15 films that contain gallium are candidates. Target electron affinity: 3.411 eV, within 0.070 eV. Each is calculated in turn with PBEsol in VASP 6.6.1.

Each candidate already has a calculated band gap, listed below.

| candidate | crystal structure | film | band gap (eV) |
|---|---|---|---|
| AlGa2Sb2As(11-20) | P3m1 | 8.5 Å | 0.7 |
| AlGaAsP(11-20) | – | 8 Å, As at the surface | 1.0 |
| GaIn2As3(100) | I-4m2 | 6.3 Å | 0.2 |
| Ga2In3As5(11-20) | R3m | 4.2 Å | 1.5 |
| GaInSb2(100) | Pmn2_1 | 8.9 Å | 0.9 |
| Al2GaN3(100) | Cmc2_1 | 9.4 Å | 2.6 |
| AlGa4P2N3(11-20) | R3m | 3.4 Å | 2.3 |
| Ga2In2SbAs3(11-20) | R3m | 4.2 Å | 1.4 |
| Ba9GaIn2N9(0001) | – | 8 Å, In at the surface | 0.6 |
| Al3Ga2As3P2(010) | Cm | 4.0 Å | 1.8 |
| Al3Ga3Sb2As3P(010) | Cm | 6.1 Å | 0.2 |
| GaN(10-10) | – | 8 Å, Ga at the surface | 1.6 |
| GaIn4As4P(11-20) | R3m | 6.3 Å | 0.4 |
| Al3GaB2N6(10-10) | – | 9 Å, B at the surface | 3.2 |
| Ga2AsN(100) | Pmn2_1 | 5.4 Å | 0.9 |

For films that contain gallium, earlier results link a larger band gap mostly to a smaller electron affinity, which guides the next choice. Start with GaIn2As3(100). Its electron affinity is 4.668 eV. This is too high, so a crystal with a larger band gap is taken next: Al3Ga2As3P2(010), whose band gap is 1.8 eV. It gives 3.806 eV. The last two results, joined by a straight line, reach the target at a band gap of approximately 2.5 eV. The next candidate is therefore Al2GaN3(100) (2.6 eV), giving 3.246 eV. Linear estimate from the last two results: band gap about 2.4 eV. Closest remaining is AlGa4P2N3(11-20), at 2.3 eV, giving 3.437 eV. This crystal meets the target of 3.411 eV within tolerance. Search ends.